Which of the crystals that contain tin has the Young's modulus we want?

We search 11 crystals that contain tin for one with a Young's modulus of 137.1 GPa, allowing 5.0 GPa either way. Each candidate is calculated on its own, with MACE-MPA-0 in MACE. The table below lists the mean nearest-neighbour distance for each candidate, taken from earlier calculations.

```
candidate   structure  mean nearest-neighbour distance (Å)
Ge3Sn5          P-43m                               2.6917
Ge3Sn3As8        R-3m                               2.6035
SiGeSn2O8          Pm                               1.9182
CoPdSn4        P4/mmm                               2.7343
SnPb3O6           R-3                               2.2111
ZnCdSn2O6          Cm                               2.0494
GeSn3Pb4           Cm                               2.8096
CsSnPbBr5        Fmmm                               2.9941
Ge2Sn          P6/mmm                               2.9495
TiSn3Te4S4       C2/m                               2.6472
Si6GeSnC4          P1                               2.0203
```

Earlier results for crystals that contain tin show that those with a larger mean nearest-neighbour distance mostly have a lower Young's modulus. We use this to guide our choice.

First we calculate CsSnPbBr5 and get a Young's modulus of 15.3 GPa.

We are below the target, which points to a smaller mean nearest-neighbour distance. The next candidate is Ge3Sn3As8, with a mean nearest-neighbour distance of 2.6035 Å, and it gives 29.6 GPa.

Since the result is too low, the next candidate should have a smaller mean nearest-neighbour distance. We take Si6GeSnC4 (2.0203 Å) and get 147.7 GPa.

The linear estimate from the last two results is a mean nearest-neighbour distance of about 2.0726 Å. Among those left, ZnCdSn2O6 is nearest at 2.0494 Å, and its result is 137.2 GPa.

So this is the crystal we were looking for, and the search stops here after four runs.